### La2Al4Cu3Ag3 (Amm2): finding the strain along [010] under uniaxial stress that gives the wanted density

The task: find the strain along [010] under uniaxial stress at which La2Al4Cu3Ag3 (Amm2) has a density of 6.738 g/cm³, within 0.004 g/cm³. We use r2SCAN in VASP for each run. Only a fixed set of settings can be run: -1.6, -0.8, 0, +0.8 and +1.6 %.

The first try is at 0 %, and it gives 6.716 g/cm³.

The last value was too low. Since stretching a crystal usually lowers its density, the right move is toward −0.8 %. The result there is 6.738 g/cm³. Good, that is within the tolerance. No more runs are needed.